For PtSn2 (fluorite), the strain along [111] under uniaxial stress is varied until the basal-plane product of resistivity and mean free path equals 13.2 ×10⁻¹⁶ Ω m² within 0.1 ×10⁻¹⁶ Ω m². Each run uses PBEsol in VASP 6.6.1. Only the settings -3, -1.5, +1.5 and +3 % are accessible to the calculations.

A first calculation at -1.5 % gives 13.5 ×10⁻¹⁶ Ω m².

The value is too high. With a single run the direction is unknown, so a second run follows at -3 %, giving 13.2 ×10⁻¹⁶ Ω m².

The result matches 13.2 ×10⁻¹⁶ Ω m² within the tolerance. The search ends here.